# Finding the biaxial strain in the (0001) plane that sets the volume per atom of Mo2TeS3 (P3m1)

At which biaxial strain in the (0001) plane does the volume per atom of Mo2TeS3 (P3m1) reach 19.44 Å³, within 0.07 Å³? Calculations with r2SCAN+D3(BJ) in GPAW answer this. Only the values -4.5, -3, -1.5 and 0 % can be sampled in the calculations.

The search begins at −4.5 %, which gives 18.07 Å³. The last value was too low. It is known that stretching a crystal usually gives it more volume. This points to −3 % as the next setting. The run gave 18.52 Å³. The last two runs, joined by a straight line, point to about +0.1 %. At 0 %, the nearest available setting, the result is 19.44 Å³. At 0 %, the value is 19.44 Å³. This meets the target of 19.44 Å³. The search took three runs.

All runs described above are listed below in the order they were made.

\begin{tabular}{lr}
\hline
strain (\%) & volume per atom (Å³) \\
\hline
-4.5 & 18.07 \\
-3 & 18.52 \\
0 & 19.44 \\
\hline
\end{tabular}